### Finding a crystal with a set formation energy among crystals of space group Pnma

This search runs through 13 crystals of space group Pnma one by one. It stops at a formation energy of -1.71 eV/atom, within 0.09 eV/atom. All calculations use PBE+U in VASP.

The table lists the volume per atom for each candidate. The values come from earlier calculations.

| candidate | volume per atom (Å³) |
|---|---|
| GdAlAu2 | 20.5 |
| CaGd2S3O | 21.4 |
| MnTlGeO4 | 14.5 |
| CrTlAgO3 | 14.3 |
| VTl2O3 | 20.9 |
| Li3FeO3 | 10.2 |
| NaFeCuO2 | 12.6 |
| YVO3 | 11.6 |
| CrCuF5 | 13.7 |
| EuPd2Ge | 20.1 |
| GdZn3As3 | 21.0 |
| Gd3ZnGe2 | 24.2 |
| EuYGaSi3 | 21.5 |

The choice is guided by earlier results for crystals of space group Pnma. There, a larger volume per atom usually means a higher formation energy.

Candidate one is GdAlAu2. Result: -0.73 eV/atom. The result exceeds the target. So the search moves to a smaller volume per atom, picking MnTlGeO4 (14.5 Å³). The result is -1.71 eV/atom. The result for MnTlGeO4 is -1.71 eV/atom, which meets the target. The search is done.